## How the biaxial strain in the (001) plane controls the band gap of NbTl3Se2S2 (Fmm2)

Our question concerns NbTl3Se2S2 (Fmm2): what biaxial strain in the (001) plane brings its band gap to 1.193 eV, give or take 0.020 eV? To find out, we run PBEsol calculations in GPAW. For this task, the runs have been set up at -3.6, -2.4, -1.2 and 0 % and at no other settings.

At 0 %, where we start, the calculation gives 1.494 eV. Since the first run already sat at an end of the range and came out too high, the search can only move the other way. -1.2 % gives 1.417 eV.

We are closer now, but not yet there, so we continue in the same direction to -2.4 % and obtain 1.312 eV. The linear estimate based on the last two runs is about -3.8 %. Since -3.6 % is the nearest setting we have, we run there and find 1.187 eV. Since the value now falls within the tolerance, no further runs are needed, and the search finishes after four runs.